# Finding the biaxial strain in the (001) plane that gives W2MoO9 (Cmmm) a chosen mean nearest-neighbour distance

At what biaxial strain in the (001) plane does the mean nearest-neighbour distance of W2MoO9 (Cmmm) come to 1.936 Å, within 0.001 Å? Calculations with SevenNet-l3i5 in SevenNet answer this. The available settings are limited to 0, +1.2, +2.4 and +3.6 %.

Our first try is at 0 %, which gives 1.928 Å.

Our current value is too low, and stretching a crystal usually moves its atoms apart. The search therefore moves to +1.2 %, which gives 1.936 Å.

The result is close enough to the target, so we are done after two runs.